The task is to find, among 14 crystals of three elements, one whose minimum direct gap is 1.759 eV, within 0.200 eV. Candidates are calculated one after another with PW91 in GPAW. All structures used here come from a prior relaxation with PBEsol.

The mean atomic masses of all candidates are available beforehand and listed here:

```
candidate  structure  mean atomic mass (u)
MgCO3           R-3c                    17
AlBiO3           R3c                    57
Hf3TiO8         Cmmm                    59
Ag4Cl3F       P4/mmm                    70
ZnCd2Te3        Imm2                   112
Al3InO6           Cm                    29
Zn2TeSe          R3m                    84
Al3PN2        Cmc2_1                    23
Sc2AlN3         Imm2                    26
Li8HfO6          R-3                    22
HfZnO3           R3c                    58
HfSiO4          C2/m                    45
AlGa2N3         Imm2                    35
HfTiO4            Cm                    48
```

For crystals of three elements, earlier results show that the minimum direct gap is mostly smaller where the mean atomic mass is higher. We let this guide the search.

The calculation for ZnCd2Te3, our first candidate, gives a minimum direct gap of 0.828 eV. The result is below the target, which points to a crystal with a lower mean atomic mass. For Zn2TeSe, with a mean atomic mass of 84 u, the value obtained is 0.570 eV. The rule of thumb fails for Zn2TeSe, whose result moved away from the target. The mean atomic mass alone does not settle it, so we keep going. Because the result is too low, Hf3TiO8 is calculated next. Its mean atomic mass of 59 u is lower, and it yields 1.750 eV. This crystal meets the target, and the search ends after three runs.